### Target Fermi velocity in crystals that contain manganese

Which of 9 crystals that contain manganese has a Fermi velocity within 0.2 ×10⁵ m/s of 4.4 ×10⁵ m/s? Candidates are calculated one by one with TPSS in VASP 6.6.1. For each candidate, the volume per atom from earlier calculations is given below.

| candidate | structure | volume per atom (Å³) |
|---|---|---|
| MnCo | CsCl type | 11.30 |
| MnGaPt2 | Heusler | 14.72 |
| MnGaNi2 | Heusler | 11.81 |
| MnRh2Sn | Heusler | 15.21 |
| MnZn3 | Cu3Au type | 13.18 |
| Mn2CoNi | P4/mmm | 11.79 |
| MnGaCo2 | Heusler | 11.31 |
| MnGaPd2 | Heusler | 14.47 |
| Mn2CoPt | P4/mmm | 13.15 |

The choice is guided by earlier results for crystals that contain manganese: a higher Fermi velocity is mostly found where the volume per atom is larger.

Starting with MnGaPd2, the result is 6.5 ×10⁵ m/s. Since the value is above the target, a crystal with a smaller volume per atom is chosen next. This is MnGaNi2 (11.81 Å³), which gives 4.2 ×10⁵ m/s. With this result the target of 4.4 ×10⁵ m/s is met, and the search stops after two runs.